This study searches 13 crystals of space group I4/mmm that contain oxygen for a formation energy of -1.424 eV/atom within 0.100 eV/atom. Each candidate is evaluated in turn with MACE-MPA-0 as implemented in MACE. For each candidate, the volume per atom is already available from earlier calculations and is reported below.

| candidate | volume per atom (Å³) |
|---|---|
| Gd2AsO2 | 18.94 |
| Pb8Sb4H2O | 27.00 |
| CsRbK2Nb4O12 | 13.77 |
| Y2CuO4 | 12.74 |
| Zr4GeO10 | 11.13 |
| Ba2Ti2S5O | 21.02 |
| Au2SeO2 | 13.89 |
| Si2Sb2O | 27.35 |
| Y4Sb2O | 24.36 |
| Sr5Se4O | 28.98 |
| Ca5S4O | 21.75 |
| Ba2ZrO4 | 17.60 |
| Mg3Zr2O7 | 13.65 |

Previous results for crystals of space group I4/mmm that contain oxygen reveal a positive correlation: those with a larger volume per atom mostly exhibit a higher formation energy. This informs the order of evaluation. For the first candidate, CsRbK2Nb4O12, the calculated formation energy is -2.501 eV/atom. With the value too low, a larger volume per atom is sought, and Gd2AsO2 (18.94 Å³) is selected. It returns -2.722 eV/atom. For Gd2AsO2, the value departed from the target rather than approaching it, which shows that the volume per atom is not the sole factor. Further candidates are considered. Since the result lies below the target, the next candidate should have a larger volume per atom. The choice is Pb8Sb4H2O (27.00 Å³), giving -0.027 eV/atom. A linear estimate based on the two latest results gives a volume per atom of about 22.82 Å³. The closest remaining crystal, Ca5S4O (21.75 Å³), yields -2.243 eV/atom. The last two results, joined by a straight line, point to a volume per atom of about 23.69 Å³. Among the candidates left, Y4Sb2O is nearest, with 24.36 Å³, and gives -1.490 eV/atom. This crystal therefore meets the criterion of -1.424 eV/atom, and the search concludes after five runs.